## Screening crystals that contain gallium for a chosen value of the maximum zone-centre phonon frequency without LO shift

This section seeks, among 9 crystals that contain gallium, one whose maximum zone-centre phonon frequency without LO shift is 304 cm⁻¹ within 8 cm⁻¹. Each candidate is calculated in turn with vdW-DF-cx in SIESTA 5.4.2.

Earlier calculations give the mean nearest-neighbour distance of each candidate, as listed below.

<table>
<tr><th>candidate</th><th>mean nearest-neighbour distance (Å)</th></tr>
<tr><td>GaSnTe2 (P4/mmm)</td><td>3.08</td></tr>
<tr><td>Sc2GaInSe6 (R3)</td><td>2.63</td></tr>
<tr><td>GaGe (zinc blende)</td><td>2.50</td></tr>
<tr><td>GaSb (zinc blende)</td><td>2.68</td></tr>
<tr><td>GaCuS2 (R-3m)</td><td>2.23</td></tr>
<tr><td>GaP (wurtzite)</td><td>2.38</td></tr>
<tr><td>VGa (P4/mmm)</td><td>2.64</td></tr>
<tr><td>Ga2Pt (antifluorite)</td><td>2.59</td></tr>
<tr><td>GaSe (P6_3/mmc)</td><td>2.48</td></tr>
</table>

Within crystals that contain gallium, earlier results show that the maximum zone-centre phonon frequency without LO shift is mostly lower where the mean nearest-neighbour distance is larger. This tendency guides the selection.

The first candidate is GaSb, with a maximum zone-centre phonon frequency without LO shift of 224 cm⁻¹. The result is too low, so the next candidate should have a smaller mean nearest-neighbour distance: GaSe, at 2.48 Å, which gives 304 cm⁻¹. This crystal is therefore the one that was sought.